The question considered here is the pressure at which Zr2TiO6 (P-3m1) attains a band gap of 1.94 eV, with a tolerance of 0.01 eV. Calculations with PBE, carried out in GPAW, are used to answer it. Calculations are available only at 0, 3, 6 and 12 GPa.

Starting at 0 GPa, the calculation gives 1.92 eV. A value that is too low at the very edge of the range leaves only one direction open. Accordingly, 3 GPa is tried next, with a result of 1.94 eV. This satisfies the tolerance. The search therefore ends, having required two runs in total.